### Which of the crystals that contain yttrium reaches the wanted formation energy

The aim is to find, among 14 crystals that contain yttrium, one with a formation energy of −2.1328 eV/atom, within 0.1000 eV/atom. Candidates are calculated one after another with HSE06 in the unnamed plane-wave code. For each candidate, the volume per atom is already known from previous calculations. The table lists these values.

```
candidate	structure	volume per atom (Å³)
Y3AlO	Pm-3m	20.937
GdY3Sc4O12	Pm	12.272
YNbO4	I4_1/a	12.312
YGaCO	P6_3mc	13.602
YScO3	Pnma	12.197
YScO3	Pmn2_1	11.611
YTaN2	P6_3/mmc	11.920
LaYV2O8	I-4	12.560
Y3Sc2AlN6	C2/m	12.524
YS2	C2/m	22.832
Y4Cu4Se3SO4	I4mm	16.184
Y3Zn2Au	P4/mmm	23.065
Y2NiO4	I4/mmm	11.875
Y3MgO	Pm-3m	22.572
```

Previous results for crystals that contain yttrium suggest a link: a larger volume per atom mostly comes with a higher formation energy. The choice of candidates follows this. LaYV2O8 is calculated first. The result is −3.1106 eV/atom. The result is below the target. A crystal with a larger volume per atom is next, Y4Cu4Se3SO4 at 16.184 Å³, and it gives −2.1854 eV/atom. This crystal meets the target, which ends the search after two runs.